Which pressure gives Na2S (antifluorite) the wanted density

The goal is the pressure that brings the density of Na2S (antifluorite) to 2.064 g/cm³, with a tolerance of 0.020 g/cm³. The runs use PET-MAD-S 1.6 in UPET. The search is limited to the settings 0, 1.5, 3 and 6 GPa.

The first run, at 0 GPa, gives 1.879 g/cm³. Because pressure raises the density, a result that is too low points to 1.5 GPa as the next setting. That run gives 1.971 g/cm³.

The last two runs, joined by a straight line, point to roughly 3.0 GPa. At 3 GPa, the nearest available setting, the result is 2.052 g/cm³. This value falls within the tolerance, and the search concludes.

All runs described above appear in the table below, in the order in which they ran.

<table>
<tr><th>pressure (GPa)</th><th>density (g/cm³)</th></tr>
<tr><td>0</td><td>1.879</td></tr>
<tr><td>1.5</td><td>1.971</td></tr>
<tr><td>3</td><td>2.052</td></tr>
</table>